Finding a wanted band gap among crystals of space group Cmcm that contain sulfur

This search asks which of 9 crystals of space group Cmcm that contain sulfur reaches a band gap of 3.3 eV, within 0.1 eV. The band gap is computed for a single candidate at each step, with r2SCAN in VASP. From earlier calculations we already know the formation energy of each candidate:

```
candidate	formation energy (eV/atom)
Ag2S	-0.1315
CsLuCdS3	-1.6448
RbCuS2	-0.6889
CsRbPt3S4	-0.8803
CsYHgS3	-1.5206
SrPtS2O	-1.1823
CaSe4S	-0.5484
BaSO4	-2.4552
SrNiS2O	-1.2958
```

Earlier results give us a hint for crystals of space group Cmcm that contain sulfur. Those whose formation energy is higher mostly have a band gap that is smaller, so we pick candidates with that in mind.

1. Our first calculation is for SrPtS2O, and it gives a band gap of 0.5 eV.
2. We need to go up, so we try a lower formation energy: BaSO4 at -2.4552 eV/atom, which gives 6.4 eV.
3. A straight line through the last two results puts the target at a formation energy of about -1.7864 eV/atom. Of the crystals left, CsLuCdS3 comes nearest, at -1.6448 eV/atom, and gives 3.2 eV.

This crystal is the one we were looking for, and the search stops here.